# Setting the share of Hf replaced by W to obtain a target distance to the site's neighbours for YZrHf2 (Pmm2)

In this exercise we ask at which share of Hf replaced by W the distance to the site's neighbours of YZrHf2 (Pmm2) reaches 3.2562 Å, within 0.0050 Å. We answer the question with SevenNet-l3i5 calculations in SevenNet. For this task, the runs have been set up at 0, 6.25, 12.5 and 25 % and at no other settings.

Our first run is at 25 %, and it comes out at 3.2180 Å. Run one took an extreme setting and fell short. Settings on one side are all that is left. Trying 12.5 % gives 3.2427 Å. If we draw a straight line through the two most recent results, it meets the target near 5.7 %. We therefore run at 6.25 %, the closest setting we can use, and get 3.2542 Å. That is close enough to the target of 3.2562 Å, and the search stops after three runs.